The question is which of 13 films that contain germanium has a minimum direct gap of 2.84 eV, within 0.10 eV. The minimum direct gap is calculated with r2SCAN in VASP 6.6.1, one candidate at a time.

Earlier calculations give the mean nearest-neighbour distance for each candidate, as shown below.

```
candidate          crystal structure    film  mean nearest-neighbour distance (Å)
CdGeP2(110)                    I-42d   8.1 Å                                2.352
CdCu2GeSe4(100)                I-42m  11.5 Å                                2.375
MgGeSb2(11-20)                  P3m1   4.4 Å                                2.598
Al4GeO8(001)                    C2/m  22.7 Å                                1.787
Ge6TeSe5(010)                     Cm  17.8 Å                                2.547
GeSnO4(100)                    I-4m2   5.8 Å                                1.879
SiGeO4(001)                     P2_1   7.0 Å                                1.622
MgGeO2(001)                     Pnma   5.0 Å                                1.877
Si2GeSnC2(010)                    Cm   6.9 Å                                1.965
CdGeAs2(110)                   I-42d   8.4 Å                                2.462
HfGeO4(100)                     Cmmm  12.9 Å                                1.901
Ge4SnTe4Se(11-20)                R3m   8.4 Å                                2.732
VGe2Sb(11-20)                    R3m   3.6 Å                                2.407
```

The choice was guided by earlier results for films that contain germanium, in which a larger mean nearest-neighbour distance usually accompanied a smaller minimum direct gap.

1. A calculation for Ge6TeSe5(010), the first candidate, yields 0.82 eV.
2. As the value is below the target, GeSnO4(100) is chosen next for its smaller mean nearest-neighbour distance of 1.879 Å, and it gives 2.05 eV.
3. This is too low, so a crystal with a smaller mean nearest-neighbour distance is taken next: SiGeO4(001), with a mean nearest-neighbour distance of 1.622 Å. It gives 3.52 eV.
4. Drawing a straight line through the last two points suggests a mean nearest-neighbour distance of roughly 1.741 Å, and Al4GeO8(001), at 1.787 Å, is the closest candidate left. Its value is 2.82 eV.

This crystal is therefore the one that was sought, and the search ended there.